The task is to find, among 8 crystals of four elements, one whose minimum direct gap is 0.696 eV, within 0.100 eV. I calculate candidates one by one with HSEsol in the unnamed code. The structures come from an earlier relaxation with HSE06, not with the method used here. The table below lists the mean atomic mass of each candidate, which is already known.

| candidate | structure | mean atomic mass (u) |
|---|---|---|
| ScHfTaO6 | P4_2nm | 55.60 |
| Sr2ScBiO6 | R-3 | 52.52 |
| MgZn2Hg2Te5 | I-4m2 | 119.42 |
| Zn4CdTeSe4 | Imm2 | 81.74 |
| Zn2GeSnAs4 | I-4 | 77.72 |
| MgSn2Pb2Se5 | Imm2 | 107.10 |
| Zn4CdTe4Se | Imm2 | 96.33 |
| Mg2InCuS4 | I-42m | 44.40 |

The choice follows a trend from earlier results for crystals of four elements: a higher mean atomic mass mostly comes with a smaller minimum direct gap.

First comes Mg2InCuS4. Its minimum direct gap is 2.379 eV. The value is too high. Next is Zn2GeSnAs4, with a higher mean atomic mass of 77.72 u, and it gives 0.752 eV. This meets the target 0.696 eV within the tolerance, and the search ends with this crystal.